To find which of 11 crystals of three elements reaches a minimum direct gap of 3.585 eV within 0.200 eV, the candidates are calculated in turn with mBJ in VASP. The calculations start from structures that were relaxed earlier with r2SCAN. The following table gives the mean atomic mass of every candidate, which is known in advance.

| candidate | structure | mean atomic mass (u) |
|---|---|---|
| MgZn4O5 | P6_3mc | 37 |
| Al3GaSe6 | Cm | 62 |
| BeSiN2 | P3m1 | 16 |
| Cu2PbO2 | C2/c | 73 |
| Al3InO6 | Cm | 29 |
| Ga5B2N7 | R3m | 33 |
| Al3GaO6 | Cm | 25 |
| Ge3PbO8 | C2/m | 46 |
| LiGaO2 | I4_1/amd | 27 |
| Sn2TeS3 | C2 | 77 |
| GeSnTe2 | C2/m | 112 |

In earlier results for crystals of three elements, the minimum direct gap mostly falls as the mean atomic mass rises, so that a higher mean atomic mass goes with a smaller minimum direct gap. The candidates are chosen accordingly.

The search begins with Cu2PbO2, which gives 0.617 eV.

Because the value is too low, the search turns to Al3InO6, which has a lower mean atomic mass (29 u). The calculation gives 5.368 eV.

By a straight line through the two latest results, the target lies near a mean atomic mass of 46 u. So next is Ge3PbO8, at 46 u: 1.903 eV.

The last two results, joined by a straight line, meet the target at a mean atomic mass of about 38 u. Of the remaining crystals, MgZn4O5 (37 u) is closest. It gives 2.896 eV.

From the last two points, a straight line predicts a mean atomic mass of roughly 31 u. The nearest remaining crystal is Ga5B2N7, with 33 u. It yields 3.446 eV.

This crystal is the one that was looked for, so the search ends here.